At what biaxial strain in the (001) plane does the volume per atom of NaAg4Br5 (C2/m) reach 26.096 Å³, within 0.030 Å³? Calculations with MACE-MPA-0 in MACE were used to find out. Bear in mind that we can only look at 0, +0.8, +1.6 and +2.4 %, since those are the settings for which runs can be done here.

At 0 %, the starting point, the result is 25.570 Å³. The value so far is too low. Since stretching a crystal usually gives it more volume, the next setting to try is +1.6 %, which gives 25.901 Å³.

A straight-line estimate through the last two runs lands at about +2.54 %. Since +2.4 % is the nearest available setting, that was run next, giving 26.080 Å³. That meets the target within the tolerance, which ends the search after three runs.